Exercise: which of 12 crystals of space group Imm2 has a volume per atom of 11.313 Å³, within 0.500 Å³? The volume per atom is calculated with MACE-MPA-0 in MACE, one candidate at a time. The table lists the known mean atomic mass of each candidate.

| candidate | mean atomic mass (u) |
|---|---|
| Ga2BAs3 | 63 |
| ZrHfSi2O8 | 38 |
| Si3Ge2 | 46 |
| Hg3Te2Se | 156 |
| Ga5SbP4 | 59 |
| YAl3InN5 | 35 |
| ZrHf2Nb2N5 | 70 |
| TiNbMo2 | 83 |
| HfNbSiO6 | 44 |
| ZrAl2PbO6 | 45 |
| ZnCdNiO3 | 47 |
| HfTiTaO6 | 56 |

What do earlier results tell us? For crystals of space group Imm2, the volume per atom is mostly larger when the mean atomic mass is higher. We pick candidates with this in mind.

The first candidate is HfNbSiO6. Its volume per atom comes out as 9.767 Å³. The value falls short of the target. Next is Si3Ge2, with a higher mean atomic mass, namely 46 u. The calculation gives 21.453 Å³. The value exceeds the target. Next is ZrAl2PbO6, with a lower mean atomic mass, namely 45 u. The calculation gives 10.986 Å³. So this is the crystal we wanted. The search took three runs.